Problem: find the biaxial strain in the (001) plane for which the minimum direct gap of Mg3As2 (Pn-3m) equals 1.048 eV within a tolerance of 0.020 eV. Calculations use SCAN in VASP. Consider only 0, +0.8, +1.6 and +2.4 %, since runs at any other setting are not possible here.

A first calculation at +0.8 % gives 1.258 eV.

Too high. To learn which way to move, a second run follows at +2.4 %, giving 1.046 eV. The value is accepted. In total, two runs were made.